# The in-plane stress of InAlN2 (P3m1) as a function of biaxial strain in the (0001) plane

Target: an in-plane stress of 2.669 GPa for InAlN2 (P3m1), within 0.500 GPa. Setting: biaxial strain in the (0001) plane. Method: r2SCAN in VASP 6.6.1. Calculations are available only at -1.6, -0.8, +0.8 and +1.6 %.

At −1.6 %, the result is −5.663 GPa.
Because more stretching needs more tensile stress, a result that is too low points to −0.8 %. That setting gives −2.748 GPa.
Drawing a straight line through the last two results points to about +0.69 %. At the nearest setting, +0.8 %, the result is 2.584 GPa.
It matches the target of 2.669 GPa within the tolerance. No further runs are needed.